Finding the number of layers that gives MoS2 (R3m) a chosen band gap

For MoS2 (R3m), the band gap should reach 1.010 eV, within 0.050 eV. The task is to find the number of layers at which this happens. Each run is a PBE calculation in PySCF. The atomic positions and cells were relaxed with PBE+D3(BJ) beforehand. We were limited to runs at 1, 2, 3 and 5 layers.

The first run, at 5 layers, gives 0.822 eV. The first result, taken at the outermost setting, was under the target. The search can only move one way from there, so 2 layers followed, giving 1.196 eV.

The runs at 2 layers and 5 layers enclose the target. The setting 3 layers lies between them. There the result is 1.006 eV. The result matches 1.010 eV within the tolerance. So the search stops after three runs.

Here are all the runs in the order they were carried out.

| layers | band gap (eV) |
|---|---|
| 5 | 0.822 |
| 2 | 1.196 |
| 3 | 1.006 |